The question addressed here was at which biaxial strain in the (001) plane the mean nearest-neighbour distance of CeRu2Si2 (I4/mmm) would equal 2.546 Å to within 0.001 Å. It was answered with SevenNet-0 calculations in SevenNet. The grid of settings comprised -1.5, -1, -0.5 and 0 % only.

The search began at 0 %, where the value was 2.557 Å.

Because stretching a crystal usually moves its atoms apart, and the result up to that point was too high, −0.5 % was chosen next. It gave 2.554 Å.

The straight line through the previous two runs crossed the target at about −1.83 %. At −1.5 %, the setting nearest to this, the value was 2.547 Å.

With this result inside the tolerance, the search ended.